Sought: the share of Ni replaced by Co that brings the lattice parameter b of VNi4Mo (C2/m) to 7.734 Å, within 0.003 Å. Each run uses revPBE in SIESTA 5.4.2. The available settings are 0, 25, 50 and 100 %. No other setting can be run.

At 0 %, the first calculation gives 7.704 Å. The first run used the setting at one end of the range, and its result was too low. Only settings on one side remain, so the next run used 50 %, which gave 7.742 Å.

With the target between the results at 0 % and 50 %, the run at 25 % follows and gives 7.729 Å. No available setting meets the tolerance. The target of 7.734 Å falls between the results of the adjacent settings 25 % and 50 %, with 25 % the closer at 7.729 Å. By linear interpolation the target would be reached at about 35 %.